# Matching a desired minimum optical phonon frequency within crystals of space group I-4m2 that contain phosphorus

Calculations with PET-MAD-S 1.6 in UPET were performed for one candidate at a time, in order to identify among 15 crystals of space group I-4m2 that contain phosphorus one whose minimum optical phonon frequency is 31 cm⁻¹, within 3 cm⁻¹. The bulk modulus of each candidate, as known from earlier calculations, is listed in the following table.

| candidate | bulk modulus (GPa) |
|---|---|
| Al2BAs2P | 85 |
| Al3As2P | 71 |
| AlIn2As2P | 64 |
| In2CuPS2 | 68 |
| Al3AsP2 | 75 |
| Ga2InBi2P | 45 |
| AlIn2SbP2 | 61 |
| AlGa2As2P | 69 |
| Al2InAs2P | 67 |
| AlGa4P5 | 78 |
| Ga2InAsP2 | 67 |
| In5As4P | 57 |
| Al5As4P | 70 |
| GaIn2P3 | 69 |
| Ga5As4P | 65 |

Among crystals of space group I-4m2 that contain phosphorus, a higher bulk modulus has been found in earlier results to go mostly with a higher minimum optical phonon frequency, and the choice of candidates was guided accordingly.

First, Ga2InAsP2 was calculated, yielding a minimum optical phonon frequency of 74 cm⁻¹. A crystal with a lower bulk modulus was needed after this high value, and In5As4P, at 57 GPa, was calculated, giving 43 cm⁻¹. As the value exceeded the target, Ga2InBi2P, whose bulk modulus is lower at 45 GPa, was calculated next and gave 31 cm⁻¹. With this, the sought crystal was found after three runs in total.